## Screening cadmium-doped crystals by substitution energy

Which of 10 cadmium-doped crystals comes to a substitution energy of −1.3 eV, within 0.1 eV, is found by calculating the candidates one after another with r2SCAN in VASP. Here is the change in volume per atom for each candidate, as found in earlier calculations.

\begin{tabular}{lrrr}
\hline
candidate & crystal structure & defect & change in volume (\%) \\
\hline
Au2P3 & C2/m & Cd-doped, cell of 30 atoms & 0.9 \\
CaCuP & P6\_3/mmc & Cd-doped, cell of 24 atoms & 3.1 \\
AlGa2As3 & P6\_3mc & Cd-doped, cell of 36 atoms & 1.0 \\
AlNi7 & Fm-3m & Cd-doped, cell of 32 atoms & 1.9 \\
TiNbAl6 & P4/mmm & Cd-doped, cell of 32 atoms & 1.5 \\
GaB2As3 & P3m1 & Cd-doped, cell of 48 atoms & 2.8 \\
AlPt3 & Cu3Au type & Cd-doped, cell of 32 atoms & 1.2 \\
Cu2HgBr4 & I-42m & Cd-doped, cell of 35 atoms & -0.3 \\
Cu2HgSnS4 & I-42m & Cd-doped, cell of 32 atoms & -0.2 \\
Al3As2P & Cm & Cd-doped, cell of 36 atoms & 1.2 \\
\hline
\end{tabular}

Among cadmium-doped crystals, a larger change in volume per atom has mostly gone together with a higher substitution energy in earlier results, and the search makes use of this.

First in line is Cd-doped GaB2As3, with a result of 1.1 eV. This is too high, so the next candidate should have a smaller change in volume per atom: Cd-doped Au2P3, with 0.9 %. It gives 0.6 eV. To bring the value down toward the target, we take Cd-doped Cu2HgBr4, with a smaller change in volume per atom of −0.3 %. Its result is −1.3 eV. Cd-doped Cu2HgBr4 meets the target with −1.3 eV, after three runs.